For Th2BiN2 (I4/mmm), which pressure brings the volume per atom to 21.5 Å³, within 0.1 Å³? Each trial is a PBEsol calculation in the unnamed code. The available settings are 0, 1, 2 and 4 GPa. There are no runs at any other setting.

At 1 GPa, the result is 22.3 Å³. Current value: too high. The physics says that pressure lowers the volume per atom, so the next setting is 4 GPa, and it yields 21.5 Å³. That meets the target of 21.5 Å³ within the tolerance, which ends the search.